A search over biaxial strain in the (0001) plane for a given density in RbScO2 (P6_3/mmc)

We want to find the biaxial strain in the (0001) plane at which RbScO2 (P6_3/mmc) has a density of 5.0 g/cm³, within 0.1 g/cm³. The runs are done with PET-MAD-S 1.6, using UPET. It is worth stating the constraint explicitly: the only settings available for runs are -4.5, -3, -1.5 and 0 %.

A first run at 0 % yields 4.6 g/cm³.

The value so far is too low. Since stretching a crystal usually lowers its density, the next setting should lie on the side this indicates, and so we take -3 %, which gives 4.8 g/cm³.

The last step went the right way but not far enough, so we go on to -4.5 %. This gives 5.0 g/cm³.

With this the target of 5.0 g/cm³ is reached within the tolerance, and the search ends after three runs.

For reference, all of these runs are collected here in the order they were carried out.

```
strain (%),density (g/cm³)
0,4.6
-3,4.8
-4.5,5.0
```